## Crystals that contain tellurium: selection by density

Search across 14 crystals that contain tellurium. Target density: 11.4 g/cm³ ± 0.1 g/cm³. Each candidate is run with MACE-MPA-0 in MACE.

The table lists the known mean atomic mass of each candidate.

```
candidate,structure,mean atomic mass (u)
ZnTe,Cmcm,96.49
Sn2TeS,Cm,99.27
BaLaAgTeO6,F-43m,60.77
GeSnSb2TeSe4,Cm,97.59
Mg2Ge2Te3Se3,Cm,81.36
Bi2SbAs5Te6,Pm,119.99
PtBiTe,P2_13,177.22
Zn2Be2Te3S,Cm,70.46
AlGaTe2,I4/mcm,87.98
Mg6Cd2Hg2TeSeS8,Pm,61.74
Zr2GaBiTe2,P-4m2,119.39
ZnCdTeSe,I-4m2,96.09
CrCoTeSe,P3m1,79.38
CdHg3Te4,P-43m,153.07
```

The choice follows a trend seen before in crystals that contain tellurium. A higher mean atomic mass there mostly means a higher density.

First candidate: CrCoTeSe. Density: 7.2 g/cm³. Result too low. Next candidate CdHg3Te4, mean atomic mass 153.07 u, higher than before. Result 6.9 g/cm³. CdHg3Te4 breaks the rule of thumb. Other factors besides mean atomic mass matter here. Result too low. Next candidate PtBiTe, mean atomic mass 177.22 u, higher than before. Result 11.4 g/cm³. The result is close enough to 11.4 g/cm³, so this crystal is the one. Search finished.